For LaTiAlSnO6 (F-43m), which strain along [001] under uniaxial stress gives a band gap of 3.08 eV? A result within 0.02 eV counts. We find out with HSE06 in VASP. Before these calculations, the structures had been relaxed with PBEsol. The calculations can be done at -3.6, -2.4, -1.2 and 0 %. No other settings are available.

We start at −2.4 %. The result is 2.78 eV. This is below the target. One point alone shows no direction, so we add a run at −3.6 %. It gives 2.64 eV. The linear estimate from the last two runs is about +0.2 %. The nearest setting is 0 %. There we get 3.07 eV. That falls within the tolerance. We are done after three runs.

Below is a list of every run just described, kept in the order they were carried out.

| strain (%) | band gap (eV) |
|---|---|
| −2.4 | 2.78 |
| −3.6 | 2.64 |
| 0 | 3.07 |